## Tuning the transverse strain of ScAlO3 (R32) by strain along [0001] under uniaxial stress

The question is which strain along [0001] under uniaxial stress gives ScAlO3 (R32) a transverse strain of 0.229 %, within 0.050 %. It was answered by calculations with PBEsol in VASP. Bear in mind that we can only look at -2, -1, +1 and +2 %, since those are the settings for which runs can be done here.

At +2 %, the starting point, the result is −0.465 %. The value so far is too low. Since a crystal that is stretched in one direction usually shrinks across it, the next setting to try is +1 %, which gives −0.236 %.

A straight line through the last two runs reaches the target at about −1.0 %. The nearest available setting is −1 %, which gives 0.242 %. This is within the tolerance of the target, so the search stops here after three runs.